**Selecting one of the crystals of three elements by its minimum direct gap**

This section searches 11 crystals of three elements for a minimum direct gap of 1.00 eV, with a tolerance of 0.10 eV. The minimum direct gap is calculated for each candidate in turn, with PW91 in GPAW 26.7.0. The crystal structures had been relaxed with LDA before these calculations.

The mean atomic mass of each candidate is already known and is listed below:

```
candidate,mean atomic mass (u)
Si4GeSn5 (Imm2),77.9
LaScO3 (P3m1),46.4
TiWO5 (I4mm),44.5
FeAsS (P2_1/c),54.3
ScAlN2 (R-3m),25.0
NaLi3S2 (Fd-3m),18.0
NaAu3S2 (Fd-3m),113.0
SiTe2O6 (P2_1/c),42.1
Ga3As2P (Imm2),65.0
InAlN2 (P3m1),42.5
MgZnSe2 (R3m),61.9
```

For crystals of three elements, earlier results suggest that the minimum direct gap is mostly smaller where the mean atomic mass is higher. The choice of candidates follows this trend. The calculation for ScAlN2, the first candidate, gives 2.58 eV. To bring the value down, a crystal with a higher mean atomic mass is chosen: FeAsS, at 54.3 u. It gives 0.97 eV. With this result the target is met, and the search among the crystals is complete.